### Finding the pressure that gives GaAlP2 (P3m1) a chosen lattice parameter c

This search looks for the pressure at which the lattice parameter c of GaAlP2 (P3m1) equals 6.2964 Å, to within 0.0020 Å. All runs are done with PBE+D3(BJ) in CP2K. Runs can only be done at 0, 0.5, 1, 1.5 and 2 GPa.

Starting at 1 GPa, the calculation gives 6.3181 Å. The current result is too high, and pressure usually shortens the lattice parameters. The search therefore continues with 1.5 GPa, which gives 6.3072 Å. By a linear estimate from the last two runs, the target lies at about 2.00 GPa. The next run uses the nearest setting, 2 GPa, and gives 6.2965 Å. This is within the tolerance, and the search ends after three runs.